**Search over biaxial strain in the (001) plane for the target volume per atom of ThPt2Ge2 (P4/nmm)**

The goal is the biaxial strain in the (001) plane that brings the volume per atom of ThPt2Ge2 (P4/nmm) to 19.36 Å³, with a tolerance of 0.02 Å³. The runs use r2SCAN in VASP. Only the settings -1, 0, +1 and +2 % are available for runs.

At 0 %, the first calculation yields 19.06 Å³.

Because stretching a crystal usually gives it more volume, a result that is too low points to +2 % as the next setting. That run gives 19.37 Å³. The result matches the target of 19.36 Å³ within the tolerance, and the search stops after two runs.